For GaCo4Ge3 (Pmc2_1), we look for the pressure that brings the change in volume per atom to −1.02 %, within 0.10 %. Each setting is calculated with PBE, using CP2K 2026.2. The calculations are limited to 1.5, 3, 4.5 and 6 GPa, and no other settings are possible.

We start at 6 GPa and obtain −3.80 %. Next run: 3 GPa, which gives −2.03 %. It was chosen because the first run used a setting at one end of the range and gave too low a value, so all remaining candidates lie on one side. A linear estimate through the two latest runs points to about 1.3 GPa. Taking the nearest setting, 1.5 GPa, we obtain −1.06 %. The result falls within the tolerance. No further runs are needed.